YSc3InN5 (Cm): solving for the strain along [010] under uniaxial stress at a wanted density

For YSc3InN5 (Cm), I searched for the strain along [010] under uniaxial stress that gives a density of 5.50 g/cm³ within 0.01 g/cm³, using PET-OMat-S+D3(BJ) in UPET 0.3.1. Only 0, +1.2, +2.4 and +3.6 % can be run, and nothing in between.

Starting at 0 % gives 5.58 g/cm³. The last value is too high, and stretching a crystal usually lowers its density. The next setting is therefore +1.2 %, with a result of 5.54 g/cm³.

The last two runs, joined by a straight line, reach the target at roughly +2.4 %. At +2.4 %, the nearest possible setting, the result is 5.50 g/cm³. This meets the target within the tolerance. Total: three runs.